### Nb3WS8 (P-6m2): choosing the biaxial strain in the (0001) plane to reach a target mean nearest-neighbour distance

For Nb3WS8 (P-6m2), we search for the biaxial strain in the (0001) plane that brings the mean nearest-neighbour distance to 2.4427 Å within 0.0010 Å. Each run is a PBE+D3(BJ) calculation in GPAW 26.7.0. For this question the available settings are -1, 0, +1 and +2 %. Intermediate values cannot be run.

The search begins at 0 %, with a result of 2.4492 Å. The result so far is too high, and stretching a crystal usually moves its atoms apart. On that basis the search continues with -1 %, which returns 2.4424 Å. This is within the tolerance, so the search ends here. If we interpolate between the runs, the setting for exactly 2.4427 Å comes out at about -0.96 %.